We have 13 crystals that contain manganese. We want one with a formation energy of -1.272 eV/atom, give or take 0.080 eV/atom. Each candidate is calculated in turn, using PBE in Quantum ESPRESSO. To guide the choice, we use the mean atomic mass. It is known for all candidates, as listed below.

```
candidate           mean atomic mass (u)
Mn2PdPt (P4mm)                    102.84
VMnN2 (R-3m)                       33.47
MnCuS2 (R-3m)                      45.65
Nb3V3Mn2 (R3m)                     67.68
MnFeNiPt (P4mm)                    91.14
Mn3Ge (P6_3/mmc)                   59.36
SrMnPb2 (I4/mmm)                  139.24
Mn2ZnCdTe4 (R3m)                   99.76
LiScMn2O4 (Pmmm)                   28.22
Rb2MnAuCl6 (P-3m1)                 63.55
NbMnP2 (P-3m1)                     52.45
La2TiMnO6 (P4/mmm)                 47.66
LiMn2N2F2 (Cm)                     26.12
```

For crystals that contain manganese, past results show a trend. When the mean atomic mass is higher, the formation energy is mostly higher as well. We let this guide the search.

The first candidate is SrMnPb2. Its formation energy comes out at -0.045 eV/atom. Since the value exceeds the target, the next candidate should have a lower mean atomic mass. This is MnFeNiPt, at 91.14 u, which yields -0.079 eV/atom. Above the target, so the next candidate should have a lower mean atomic mass. MnCuS2, at 45.65 u, gives -0.365 eV/atom. Too high, so the next pick has a lower mean atomic mass. That is LiMn2N2F2, at 26.12 u, and it comes out at -1.258 eV/atom. This crystal is the one we were looking for.